Tuning PtS2 (CdI2 type) to a wanted pressure by varying the uniaxial strain along z

To find the uniaxial strain along z that brings the pressure of PtS2 (CdI2 type) to 1.8 GPa (within 0.2 GPa), I ran a series of PBEsol calculations with the unnamed code. The settings available are -3, -2.5, -2, -1.5, -1, -0.5, +0.5, +1, +1.5, +2, +2.5 and +3 %. No other values can be run.

I started at +2.5 %, which gives -1.3 GPa. The value so far is too low. Since stretching a crystal lowers the pressure in it, the next setting to try is -1 %, and that gives 0.6 GPa. A linear estimate from the last two runs says about -3.21 %. So the next run is at -3 %, the nearest available, giving 2.2 GPa. Fitting a straight line to the last two runs suggests -2.50 %. The closest setting on offer is -2.5 %, and the result is 1.8 GPa. That is within the tolerance, so the search stops here.